### Matching a prescribed effective electron mass within a set of crystals of space group Cm

The question here is which of 13 crystals of space group Cm has an effective electron mass of 0.24 mₑ, within 0.02 mₑ. The effective electron mass is calculated for one candidate at a time with r2SCAN in VASP. Listed in the following table is the band gap of each candidate, as obtained in earlier calculations.

| candidate | band gap (eV) |
|---|---|
| Mg4ZnHgSe2S4 | 2.01 |
| Sn2Pb4Te4SeS | 0.66 |
| Ga3SbAsP | 0.76 |
| HfGa4Si2GeO14 | 3.59 |
| Ga3SbN4 | 0.58 |
| In5AsP4 | 0.81 |
| AlGa2In3As6 | 0.47 |
| Ga2B3N5 | 3.45 |
| Al5Sb4As | 1.35 |
| AlGa2Sb3 | 0.60 |
| ZrHf2TiO8 | 3.35 |
| MgZn4CdTe6 | 1.62 |
| Na2ZnSnSe3S | 0.77 |

As earlier results for crystals of space group Cm show, those with a larger band gap tend to have a larger effective electron mass, which serves as a guide in choosing candidates. For Sn2Pb4Te4SeS, the first candidate, the effective electron mass comes out as 0.18 mₑ. To bring the value up, the next candidate is In5AsP4, whose band gap is larger at 0.81 eV. The result is 0.06 mₑ. With In5AsP4, the result departs from the target rather than approaching it, so band gap does not account for everything. The search proceeds. Next comes MgZn4CdTe6, chosen for its larger band gap of 1.62 eV because the last result was too low, and it yields 0.13 mₑ. With the value too low, Mg4ZnHgSe2S4 follows, having a larger band gap of 2.01 eV. It gives 0.24 mₑ. The tolerance is satisfied, which identifies this crystal as the one the search was looking for.